### Step by step: matching a target Fermi velocity among crystals that contain lithium

Among 9 crystals that contain lithium, we look for one whose Fermi velocity comes to 2.313 ×10⁵ m/s, allowing 0.200 ×10⁵ m/s either way. We calculate the Fermi velocity with PBEsol+D3(BJ) in GPAW 26.7.0, one crystal at a time. Before we begin, it helps to look at the volume per atom of each candidate. The values come from earlier calculations and are shown below.

```
candidate   structure  volume per atom (Å³)
Li2AuSn         F-43m                 15.92
LiCd            Fd-3m                 16.83
Li2AuGe         F-43m                 13.94
LiGa            Fd-3m                 14.05
SrLiO2         P4/mmm                 12.79
LiAl            Fd-3m                 15.13
LiZn            Fd-3m                 13.10
Li2GaAu         F-43m                 13.94
LiAl3      Cu3Au type                 15.45
```

Let us use what is already known about crystals that contain lithium. For these crystals, earlier results show that a larger volume per atom mostly comes with a higher Fermi velocity, and this helps us decide which candidate to try. We start with Li2GaAu, whose Fermi velocity comes out as 10.698 ×10⁵ m/s. Since the value exceeds the target, the next candidate should have a smaller volume per atom. The calculation for SrLiO2, whose volume per atom is 12.79 Å³, gives 2.380 ×10⁵ m/s. Because this result is within the tolerance, this crystal is the one we were looking for.